This search looks for the biaxial strain in the (001) plane that brings the density of HgSe (zinc blende) to 7.869 g/cm³ within 0.006 g/cm³. All runs use r2SCAN in VASP. Runs are possible at -1.2, 0, +1.2 and +2.4 % only, so the answer has to be one of these settings.

With the setting at 0 %, the first result is 7.817 g/cm³. The value so far is too low. Since stretching a crystal usually lowers its density, the next setting is -1.2 %, which gives 7.865 g/cm³. Here the target of 7.869 g/cm³ is met within the tolerance, after two runs in total.